The task is to find, among 12 crystals that contain scandium, one with a formation energy of −1.79 eV/atom, to within 0.10 eV/atom. Each candidate needs its own r2SCAN calculation in the unnamed code.

The table below lists the volume per atom of each candidate, taken from earlier calculations.

```
candidate            volume per atom (Å³)
ScHfSb (P4/nmm)                     22.83
Na3Y2ScO6 (C2/m)                    13.07
LiSc2Co (Heusler)                   16.49
ScAl2BiO6 (I-42m)                   10.04
Sr2ScNbO6 (P4/mmm)                  13.31
Sc7Ga5Ge6O30 (P1)                   12.00
ScPb2BiO6 (Fm-3m)                   14.15
Y6ScAlN8 (C2/m)                     13.48
LaScO3 (R-3c)                       13.29
NaScZn4As4 (P2/m)                   19.50
Sc4PdPt3Sb4 (P-43m)                 21.34
YScTa2O8 (C2)                       11.62
```

Earlier results for crystals that contain scandium show that a larger volume per atom mostly goes with a higher formation energy. We use this to choose the next candidate.

Sc7Ga5Ge6O30 comes first, with a formation energy of −2.61 eV/atom. Since the value falls short of the target, Y6ScAlN8 comes next, with a larger volume per atom of 13.48 Å³. It gives −1.81 eV/atom. The value is close enough to −1.79 eV/atom, so this crystal is the answer.